Which of 9 crystals of space group Amm2 that contain germanium has a minimum optical phonon frequency of 123.9 cm⁻¹, within 5.0 cm⁻¹? The minimum optical phonon frequency is calculated with PET-MAD-S 1.6 in UPET, one candidate at a time. Earlier calculations give the volume per atom for every candidate. The values are as follows.

<table>
<tr><th>candidate</th><th>volume per atom (Å³)</th></tr>
<tr><td>ZrMoSi3Ge</td><td>15.094</td></tr>
<tr><td>Al3GeB5</td><td>9.953</td></tr>
<tr><td>W2SiGe3</td><td>14.595</td></tr>
<tr><td>ZrTiGe2</td><td>17.511</td></tr>
<tr><td>TaWSi2Ge2</td><td>14.683</td></tr>
<tr><td>Mo2Si3Ge</td><td>13.705</td></tr>
<tr><td>Ge7C</td><td>20.967</td></tr>
<tr><td>V2Si3Ge</td><td>12.845</td></tr>
<tr><td>SiGe</td><td>21.390</td></tr>
</table>

The choice is guided by earlier results for crystals of space group Amm2 that contain germanium. In these, a larger volume per atom mostly accompanies a lower minimum optical phonon frequency.

1. The first candidate is V2Si3Ge. Its minimum optical phonon frequency comes out as 182.7 cm⁻¹.
2. To bring the value down, a candidate with a larger volume per atom is taken: ZrMoSi3Ge, at 15.094 Å³. The result is 125.5 cm⁻¹.

The search is complete. This crystal is the one that was looked for.